The aim was to find the share of Pd replaced by Au at which the mean nearest-neighbour distance of Pd (fcc) reached 2.8897 Å, within 0.0070 Å. This was done with PBEsol calculations in VASP. The calculations were restricted to the settings 0, 25, 50, 75 and 100 %, and no other values were accessible.

A first run was made at 0 % and gave 2.7386 Å. At the outermost setting the value was too low. This left the settings on one side only, and of these 50 % was taken next. It gave 2.8048 Å. The change had been in the right direction but too small, so 75 % was tried next and gave 2.8483 Å. Drawing a straight line through the last two results placed the target near 99 %. The closest setting available was 100 %, and it gave 2.8860 Å. That value was close enough to 2.8897 Å, and no further runs were made. In total the search took four runs.